Runs with PBEsol in VASP were used to locate the thickness of a film with (10-10) faces at which the density of states near the Fermi level of V2C (CdI2 type) equals 1.305 states/eV per atom to within 0.030 states/eV per atom. The set of possible settings is fixed: 5, 7.5, 9.9 and 12.4 Å.

At 12.4 Å, the first calculation gives 0.784 states/eV per atom. The first result, taken at the outermost setting, was under the target. The search can only move one way from there, so 9.9 Å followed, giving 0.861 states/eV per atom. The last step went the right way but not far enough, so the next run is at 5 Å, further along. It gives 1.311 states/eV per atom. With this result inside the tolerance, the search is complete after three runs.